Finding a crystal with a specified density among crystals that contain oxygen

Which of 10 crystals that contain oxygen reaches a density of 9.786 g/cm³, within 0.100 g/cm³? We answer by computing candidates in turn with r2SCAN in VASP.

The table below lists the known mean atomic mass of each candidate.

```
candidate   structure  mean atomic mass (u)
Sr2Ti2O5       P4/mmm                 39.00
SiGeO4          P-3m1                 27.45
HgAs2O6         P-31m                 49.60
Y4HfSi3O14       R-3m                 38.29
Zn2GeO4         I-42d                 38.20
GeCO4             I-4                 24.77
LiBiO3            R-3                 52.78
Li8GeSnO8        Amm2                 20.83
BaSrO2         P4/mmm                 64.24
TaAlPb2O6      P4/mmm                 71.83
```

In earlier results for crystals that contain oxygen, a higher mean atomic mass usually accompanies a higher density. Candidates are chosen with this in mind. GeCO4 is calculated first. The result is 3.744 g/cm³. The result is too low. We therefore pick a crystal with a higher mean atomic mass: TaAlPb2O6, at 71.83 u. It gives 9.746 g/cm³. The target, 9.786 g/cm³, is thus met by this crystal. In total the search took two runs.